Crystals of two elements screened for a target elastic constant C44

Calculations with RPBE in VASP are used to search 10 crystals of two elements. The target is an elastic constant C44 of 75.8 GPa, with a tolerance of 4.0 GPa. One candidate is calculated at a time.

Earlier calculations give the mean nearest-neighbour distance for every candidate. The following table lists them.

| candidate | structure | mean nearest-neighbour distance (Å) |
|---|---|---|
| YS | rock salt | 2.7856 |
| InSb | zinc blende | 2.9084 |
| PbTe | rock salt | 3.3208 |
| LiGa2 | fluorite | 2.6346 |
| PbS | rock salt | 3.0311 |
| GaAs | zinc blende | 2.5149 |
| RuGe | CsCl type | 2.6462 |
| ZrN | rock salt | 2.3097 |
| CoSi | CsCl type | 2.4267 |
| TiO2 | rutile | 1.9710 |

The choice is guided by a trend. For crystals of two elements, those with a larger mean nearest-neighbour distance mostly show a lower elastic constant C44.

The starting candidate is PbTe. The value obtained is 13.9 GPa. The result lies below the target. We therefore turn to a crystal with a smaller mean nearest-neighbour distance: RuGe, at 2.6462 Å. Its value is 41.6 GPa. This is too low. The next candidate should have a smaller mean nearest-neighbour distance. We take ZrN, with a mean nearest-neighbour distance of 2.3097 Å. It gives 114.0 GPa. A linear estimate from the last two results points to a mean nearest-neighbour distance near 2.4872 Å. The closest candidate left is GaAs, with 2.5149 Å. Its value is 46.2 GPa. The last two results define a straight line. It reaches the target at a mean nearest-neighbour distance of about 2.4253 Å. Among those left, CoSi is closest, at 2.4267 Å, and gives 65.9 GPa. The search ends here without a match. The results so far, together with the rule that guided the search, place the wanted crystal at a mean nearest-neighbour distance between 2.3097 Å and 2.4267 Å. None of the untried candidates lies in that range. The closest result was that of CoSi, at 65.9 GPa.